Aim: find which of 12 crystals of three elements has a shear modulus of 22.89 GPa, within 5.00 GPa. The shear modulus is calculated with PET-OMat-S in UPET, one candidate at a time.

The candidates and their volume per atom, as known from earlier calculations, are as follows.

| candidate | structure | volume per atom (Å³) |
|---|---|---|
| PdPt3Ge4 | Pm | 16.80 |
| Ta3NbP4 | C2 | 15.99 |
| La4Se3S | Pm-3m | 27.71 |
| TiTaSi2 | Pmmm | 15.30 |
| TiTa2Mo3 | P4/mmm | 16.53 |
| YVO3 | cubic perovskite | 11.77 |
| NiCuSn3 | P3m1 | 20.64 |
| CrRu3Si4 | R3 | 13.05 |
| LaCuPt4 | Cmmm | 18.33 |
| VMoN2 | Imm2 | 9.40 |
| Hf4CN3 | I4/mmm | 11.89 |
| TiW5N6 | C2/m | 10.76 |

Earlier data on crystals of three elements: volume per atom and shear modulus mostly move in opposite directions. So a larger volume per atom points to a lower shear modulus. This guides the selection.

Start with VMoN2. The run gives 208.28 GPa.

The last result is too high, so the search moves to a larger volume per atom. La4Se3S (27.71 Å³) gives 25.53 GPa.

This crystal meets the target. The search is complete.